### Selecting from crystals with the rock-salt structure by volume per atom

Using HSE06 in VASP, we calculate the volume per atom of 9 crystals with the rock-salt structure one by one until a value of 18.5 Å³, within 1.0 Å³, is found.

As a guide, the known values of the mean atomic mass are listed below for each candidate.

```
candidate	mean atomic mass (u)
ZrN	53
CaO	28
GaAs	72
TiN	31
BaTe	132
PbTe	167
NaCl	29
KCl	37
KI	83
```

For crystals with the rock-salt structure, earlier results indicate that the volume per atom is mostly larger when the mean atomic mass is higher. The search makes use of this.

1. For TiN, the first candidate, the volume per atom comes out as 9.3 Å³.
2. Since the result is too low, the next candidate should have a higher mean atomic mass. We choose GaAs, with 72 u, and obtain 18.9 Å³.

This crystal is therefore the one that was sought, and the search ends after two runs.